We sought which of 11 crystals of space group P3m1 has a density of 6.09 g/cm³, within 0.30 g/cm³, calculating the density one candidate at a time with r2SCAN in the unnamed plane-wave code.

The mean atomic mass of each candidate, which was already known, is listed in the following table.

```
candidate     mean atomic mass (u)
TaNb3Cr8                     72.97
InBN2                        38.41
TaNb2MoC2                    81.12
TiAlAg                       60.91
Cu2Au4Pd3Sn3                132.53
Ta3VN2                      103.63
In2Cu2Au                    110.74
TiSiSn2O8                    36.78
Al5GaN6                      24.06
Al3Ga2BN6                    26.27
CdZnS2                       60.48
```

In earlier results for crystals of space group P3m1, crystals with a higher mean atomic mass mostly had a higher density as well, which guides the selection here.

The first candidate is In2Cu2Au, with a calculated density of 10.32 g/cm³.

With the result above the target, we turned to TaNb3Cr8, whose mean atomic mass of 72.97 u is lower, and found 8.80 g/cm³.

Being too high, this led us to a candidate with a lower mean atomic mass, namely InBN2 (38.41 u), for which the calculation gives 6.07 g/cm³.

This matches the target of 6.09 g/cm³ within the tolerance, so this crystal is the one in question.